### Setting the lattice parameter a of SiGe (Pm) through the share of Ge replaced by Sn

For SiGe (Pm), the aim is to find the share of Ge replaced by Sn at which the lattice parameter a becomes 7.24 Å, within 0.01 Å. This was done with GFN1-xTB, using tblite 0.8.0. I should say that runs are possible at 0, 25, 50 and 75 % and at nothing in between.

The first setting tried was 50 %, and it gave 7.16 Å.

That is too low, and from one run alone it isn't clear which way to go, so the second run was at 0 %. It gave 6.97 Å.

Drawing a straight line through the last two results puts the target at roughly 71 %. The closest setting I could use was 75 %, and it gave 7.24 Å.

This result is close enough to 7.24 Å, so no further runs are needed. The search took three runs in total.

I have collected all of these runs in the table below, kept in the order in which they were made.

| share replaced (%) | a (Å) |
|---|---|
| 50 | 7.16 |
| 0 | 6.97 |
| 75 | 7.24 |